## Which pressure gives SnPbO3 (cubic perovskite) the wanted minimum direct gap

For SnPbO3 (cubic perovskite), we vary the pressure and calculate the minimum direct gap with PBE in FLEUR until it meets 2.654 eV, within 0.020 eV. All calculations use structures relaxed beforehand with PBEsol. The search is limited to the settings 0, 2, 4 and 8 GPa.

The first run, at 2 GPa, gives 2.832 eV. To find the direction after a result above the target, we run at 4 GPa and obtain 3.002 eV. From a linear estimate on the last two points, the target lies at about −0.1 GPa. The run at the nearest setting, 0 GPa, gives 2.659 eV. This lies within the tolerance of the target, so the search ends here.